At which strain along [001] under uniaxial stress does the mean nearest-neighbour distance of WMo (Cmmm) come to 2.7136 Å, within 0.0007 Å? We answer this with PBEsol calculations in GPAW 26.7.0. At present, runs can be done only at 0, +0.5, +1 and +1.5 %.

At 0 %, the first run gives 2.7187 Å.

Result of the first run: too high, at the end of the range of settings. The search therefore continues on the one remaining side, with +0.5 %, which gives 2.7140 Å. This meets the target: +0.5 %, with 2.7140 Å, after two runs.